Search for the strain along [010] under uniaxial stress at which AlIn5As6 (Cm) reaches a given uniaxial stress

For AlIn5As6 (Cm), the strain along [010] under uniaxial stress is varied until the uniaxial stress comes to 1.473 GPa within 0.100 GPa. Runs use GPAW with PBEsol. Each run must use one of the following settings: -2, -1, +1 and +2 %.

A first run at -2 % yields -1.539 GPa. With the value too low, the search moves toward +1 % because more stretching needs more tensile stress. That run gives 0.701 GPa. The linear estimate from the last two runs is about +2.0 %. The next run uses the nearest available setting, +2 %, and gives 1.433 GPa. The tolerance is met, which completes the search after three runs.